Which of 14 crystals of space group C222 has a volume per atom of 12.0 Å³, within 0.2 Å³? We calculate the volume per atom for one candidate at a time with r2SCAN+D3(BJ)-ATM in the unnamed code.

Each candidate's mean atomic mass is already known. It is listed below.

| candidate | mean atomic mass (u) |
|---|---|
| Ge2Se6C | 70.12 |
| Sn2CO6 | 38.38 |
| HfTi3O8 | 37.51 |
| HfSn3O8 | 55.22 |
| W2MoGe6 | 99.93 |
| Ge2CO6 | 28.14 |
| Zr3HfO8 | 48.35 |
| ZrTi2NbSi6Ge2 | 49.47 |
| ZrTiSi3Ge | 49.33 |
| W2MoSi6 | 70.24 |
| TiNbSi3Ge | 49.61 |
| Si2CO6 | 18.24 |
| TiSn3O8 | 44.33 |
| Ti3SnO8 | 32.53 |

In earlier results for crystals of space group C222, the mean atomic mass and the volume per atom mostly rise together. A higher mean atomic mass points to a larger volume per atom. This guides the search.

We start with ZrTiSi3Ge. It gives 15.6 Å³.

Too high. We pick a candidate with a lower mean atomic mass, Ti3SnO8 (32.53 u). The result is 12.0 Å³.

This is the crystal the search looked for.